## Screening crystals of three elements for a crystal with a given effective hole mass

Using r2SCAN+D3(BJ) in GPAW, we compute the effective hole mass of 10 crystals of three elements one by one until a candidate reaches 3.468 mₑ within 0.100 mₑ. We list the minimum direct gap of all candidates, taken from earlier calculations, in the table below.

```
candidate,minimum direct gap (eV)
W5Se4S6 (Cm),1.537
AsPO4 (Pnma),5.506
KGeI3 (cubic perovskite),0.419
LiZnAs (half-Heusler),1.340
Hf3SeS5 (R3),1.779
Sn3Se5S (Cm),0.998
ZrMo2O8 (P-3m1),3.620
HgPbSe2 (R3m),0.897
HfSn2S6 (P-3m1),2.031
WTeSe (P6_3mc),1.404
```

Among crystals of three elements, earlier results indicate that the minimum direct gap and the effective hole mass mostly rise together, with a larger minimum direct gap pointing to a larger effective hole mass. This guides the search. Our first calculation, for LiZnAs, gives 0.172 mₑ. This is too low, so we turn to a crystal with a larger minimum direct gap: AsPO4, with a minimum direct gap of 5.506 eV, gives 3.458 mₑ. This crystal fulfils the criterion, which concludes the search.